Our question is at what share of Ba replaced by Sr the lattice parameter a of BaSiN2 (Cmce) reaches 5.497 Å, allowing a tolerance of 0.007 Å. To answer it, we run calculations with PET-MAD-S 1.6 in UPET. Only 0, 25, 50, 75 and 100 % are available as settings for the runs, and any answer must be chosen from among them.

The first run is made at 50 % and gives a value of 5.547 Å.

That lies above the target, and one run alone cannot tell us the direction. A second run at 75 % gives 5.517 Å.

The last two runs define a straight line that crosses the target at around 92 %. At 100 %, the closest setting to that, the result is 5.483 Å.

The target 5.497 Å lies between the results for 75 % and 100 %, which are neighbouring settings, yet neither result falls within the tolerance. The closer of the two is 100 %, with 5.483 Å. A straight line between the two results would reach the target at about 90 %.